# Finding the biaxial strain in the (111) plane at which V3Si (Pm-3n) reaches a target mean nearest-neighbour distance

The mean nearest-neighbour distance of V3Si (Pm-3n) depends on the biaxial strain in the (111) plane. Using PBE in GPAW, we search for the setting that brings it to 2.4195 Å, within 0.0010 Å. Each run must use one of the following settings: -3, -2, -1 and 0 %.

A first calculation is made at 0 %. The result is 2.4253 Å.

The value obtained so far is too high. Since stretching a crystal usually moves its atoms apart, the next run uses −2 %, which gives 2.4100 Å.

According to a straight line through the last two points, the target lies at roughly −0.8 %. At −1 %, the nearest available setting, the value is 2.4191 Å.

Since this is within the tolerance, the search is complete.